For Ta4WC5 (R-3m), which biaxial strain in the (0001) plane gives an in-plane stress of 4.821 GPa? A result within 0.900 GPa counts. We find out with MACE-MPA-0 in MACE 0.3.16. Only a fixed set of settings can be run: -1.5, -0.75, +0.75 and +1.5 %.

We start at -1.5 %. The result is -9.334 GPa. The last value was too low. Since more stretching needs more tensile stress, the right move is toward -0.75 %. The result there is -4.547 GPa.

A straight line through the last two runs reaches the target at about +0.72 %. The nearest available setting is +0.75 %. It gives 4.399 GPa. This is close enough to the target of 4.821 GPa, and we stop after three runs.